It was to be determined which of 12 crystals of space group P2_1/c has a band gap of 4.650 eV within 0.200 eV. Candidates were calculated one after the other using GPAW at the PBEsol level. The geometries used were obtained from a preceding relaxation with r2SCAN.

The table below gives the previously known mean atomic mass of each candidate.

```json
[
  {"candidate": "LiBO2", "mean atomic mass (u)": 12.44},
  {"candidate": "BaPbS2", "mean atomic mass (u)": 102.16},
  {"candidate": "NaCO2", "mean atomic mass (u)": 16.75},
  {"candidate": "HfSe2", "mean atomic mass (u)": 112.14},
  {"candidate": "Pt5Se4", "mean atomic mass (u)": 143.48},
  {"candidate": "WO2", "mean atomic mass (u)": 71.95},
  {"candidate": "RhBi2", "mean atomic mass (u)": 173.62},
  {"candidate": "NaTeHO4", "mean atomic mass (u)": 30.80},
  {"candidate": "K6Si2O7", "mean atomic mass (u)": 26.85},
  {"candidate": "NaBO2", "mean atomic mass (u)": 16.45},
  {"candidate": "HgP4", "mean atomic mass (u)": 64.90},
  {"candidate": "SrSnS2", "mean atomic mass (u)": 67.61}
]
```

The selection is guided by earlier results for crystals of space group P2_1/c, in which a higher mean atomic mass mostly went with a smaller band gap. HfSe2 was calculated first, yielding a band gap of 0.469 eV. Since the last result was too low, a candidate with a lower mean atomic mass was taken. For LiBO2 (12.44 u), 5.749 eV was obtained. A linear estimate from the last two results indicated a mean atomic mass of about 33.19 u. The nearest remaining candidate, NaTeHO4 (30.80 u), yielded 2.398 eV. A linear estimate from the last two results placed the target at a mean atomic mass of about 18.46 u. The nearest candidate left was NaCO2 (16.75 u), which gave 3.299 eV. The value falls short of the target. Accordingly, NaBO2, whose mean atomic mass is lower at 16.45 u, was calculated next and yielded 4.567 eV. The target of 4.650 eV is thus met within the tolerance, and the search is concluded after five runs.